## Solution: choosing the biaxial strain in the (001) plane that gives AlP (zinc blende) its wanted transverse speed of sound

Using PBEsol in Quantum ESPRESSO, runs at several settings of biaxial strain in the (001) plane are made until the transverse speed of sound of AlP (zinc blende) lies within 0.01 km/s of 4.37 km/s. At settings other than -4.5, -3, -1.5 and 0 %, no runs are possible.

Starting at 0 %, the result is 4.42 km/s. Result of the first run: too high, at an extreme setting. That leaves the settings on one side only. Next: -1.5 %, which gives 4.37 km/s. This is within the tolerance, so the search ends here.